# Matching a wanted maximum zone-centre phonon frequency without LO shift within crystals of space group R-3c

Among 16 crystals of space group R-3c, we look for one whose maximum zone-centre phonon frequency without LO shift equals 604 cm⁻¹, within 10 cm⁻¹, calculating one candidate after another with SevenNet-0 in SevenNet.

Below, each candidate appears with its known mean atomic mass.

| candidate | mean atomic mass (u) |
|---|---|
| NiBiO3 | 63.1 |
| Ca4HfO6 | 39.5 |
| LiBiO3 | 52.8 |
| Rb3CuO2 | 58.7 |
| In2O3 | 55.5 |
| Y2O3 | 45.2 |
| Rb3AgO2 | 66.0 |
| Ni2O3 | 33.1 |
| ScInO3 | 41.6 |
| GdGaO3 | 55.0 |
| NiAu2Sn3 | 134.8 |
| YTiO3 | 37.0 |
| LiNbO3 | 29.6 |
| KBiO3 | 59.2 |
| CuBiO3 | 64.1 |
| GaInO3 | 46.5 |

The choice follows a trend in earlier results for crystals of space group R-3c: where the mean atomic mass is higher, the maximum zone-centre phonon frequency without LO shift is mostly lower.

1. The first candidate is KBiO3, with a maximum zone-centre phonon frequency without LO shift of 553 cm⁻¹.
2. The result lies below the target. We move to a lower mean atomic mass and take LiBiO3 (52.8 u), which yields 573 cm⁻¹.
3. The last two results suggest, by a linear estimate, a mean atomic mass of about 42.9 u, so the next candidate is ScInO3 (41.6 u). Its result is 599 cm⁻¹.

The search therefore ends with this crystal as the one sought.